### Tuning the volume per atom of WSe2 (P6_3/mmc) through the biaxial strain in the (0001) plane

The goal is to find the biaxial strain in the (0001) plane at which the volume per atom of WSe2 (P6_3/mmc) comes to 21.2 Å³, give or take 0.1 Å³. The tool for this is rev-vdW-DF2, run in Quantum ESPRESSO. The calculations could be run only at 0, +0.75, +1.5 and +2.25 %.

The search begins at 0 %, which gives 20.6 Å³. The result is too low. Basic physics says that stretching a crystal usually gives it more volume. This makes +0.75 % the sensible next setting. It returns 20.9 Å³. Drawing a straight line through the last two results points to about +1.50 %. The closest setting we can use is +1.5 %. It gives 21.1 Å³. The value falls within the tolerance. With three runs, the search is complete.

All of the calculations described so far appear below. They are listed in the order they were run.

```
strain (%)  volume per atom (Å³)
0                           20.6
0.75                        20.9
1.5                         21.1
```